The question here concerns ZrSeS (P3m1): for what strain along [11-20] under uniaxial stress is its uniaxial stress equal to -2.245 GPa, within 0.300 GPa? I address it with optB88-vdW, as implemented in CP2K. Calculations are available only at the following settings: -2.4, -1.2, +1.2 and +2.4 %.

At -1.2 %, the starting point, the result is -1.446 GPa.

The value so far is too high. Since more stretching needs more tensile stress, I move to -2.4 %, which gives -2.992 GPa. The closest I can get is -2.4 %, which gives -2.992 GPa. The target of -2.245 GPa lies between the results for -2.4 % and -1.2 %, neighbouring settings with no other available setting between them, and neither is within the tolerance. Joining the two results by a straight line, I find the target at about -1.8 %.